To locate the biaxial strain in the (0001) plane giving a band gap of 7.92 eV (within 0.02 eV) for BeO (wurtzite), a series of LDA calculations was run in ABINIT. The grid of settings comprised -1, -0.5, 0, +0.5 and +1 % only.

The search began at −0.5 %, where the value was 8.14 eV. A second run was needed to determine the direction, because the value was too high. At +0.5 % it gave 7.93 eV. This was within the tolerance, and the search ended.